Our question is which of 12 crystals of two elements has a Debye temperature equal to 424 K, within a tolerance of 10 K. We answer it by calculating one candidate at a time, with PBEsol in VASP 6.6.1. The table below lists the volume per atom of each candidate, as known from earlier calculations.

```
candidate,volume per atom (Å³)
NbMo2 (Fmmm),15.97
Si3Pb (P-4m2),24.14
BaGa2 (P6/mmm),28.00
PdS (P4_2/mmc),18.38
NbMo3 (Cmmm),15.81
KH (rock salt),22.00
Ni7Si4 (P-6m2),11.15
B2Te5 (I4/m),25.43
ScPt2 (cubic Laves),17.06
SiSe2 (I-42d),25.44
Hf2Pd (I4/mmm),18.72
RhRu (P-3m1),13.42
```

Among crystals of two elements, a larger volume per atom has mostly gone together with a lower Debye temperature in earlier results. This helps us decide which candidate to try next. Our starting candidate is B2Te5, whose Debye temperature is found to be 225 K. The result lies below the target. We therefore turn to NbMo3, which has a smaller volume per atom of 15.81 Å³, and obtain 439 K. The last two results define a straight line, which reaches the target at a volume per atom of approximately 16.48 Å³. The remaining candidate nearest to this is NbMo2, with 15.97 Å³, and it gives 430 K. This meets the target: NbMo2 gives 430 K. The search required three runs.